The question is which of 9 films with (11-20) faces that contain tellurium reaches an ionisation energy of 5.818 eV within 0.020 eV. Each candidate gets its own r2SCAN calculation in VASP.

Earlier calculations give the following band gap for the candidates:

| candidate | crystal structure | film | band gap (eV) |
|---|---|---|---|
| GeSn2Te2Se(11-20) | P3m1 | 4.3 Å | 1.10 |
| MgZnTe2(11-20) | R3m | 4.4 Å | 3.15 |
| CdHgTeS(11-20) | R3m | 8.9 Å | 1.43 |
| GaHgSbTe(11-20) | R3m | 4.4 Å | 1.40 |
| MgCdTe2(11-20) | R3m | 6.9 Å | 2.34 |
| ZnCd4Te4Se(11-20) | R3m | 6.7 Å | 1.88 |
| CdHg2Te2Se(11-20) | P3m1 | 6.9 Å | 1.26 |
| MgZn2Te3(11-20) | P3m1 | 4.4 Å | 3.01 |
| Hg3TeS2(11-20) | P3m1 | 6.6 Å | 1.06 |

For films with (11-20) faces that contain tellurium, earlier results suggest that the ionisation energy is mostly higher when the band gap is larger. I pick the next candidate with this in mind. The first candidate is GaHgSbTe(11-20), and its ionisation energy comes out as 5.256 eV. The result is too low. Next is MgZn2Te3(11-20), whose band gap is larger at 3.01 eV, and it gives 5.828 eV. The result is close enough to 5.818 eV, which makes this the crystal I was after.